## GaInSbAs (Pmm2): setting density by biaxial strain in the (100) plane

GaInSbAs (Pmm2): the biaxial strain in the (100) plane that gives a density of 5.31 g/cm³ within 0.01 g/cm³ is sought. Each run uses PBE in CP2K 2026.2. We can compute at -0.8, 0, +0.8 and +1.6 %, and at no setting in between.

Run 1: +1.6 %, result 5.14 g/cm³.

As stretching a crystal usually lowers its density, a value that is too low calls for a step toward 0 %. That run gives 5.25 g/cm³.

Straight-line estimate: -0.87 %. Next run at -0.8 %, the nearest available, returns 5.31 g/cm³.

This is within tolerance of the target, so the search ends.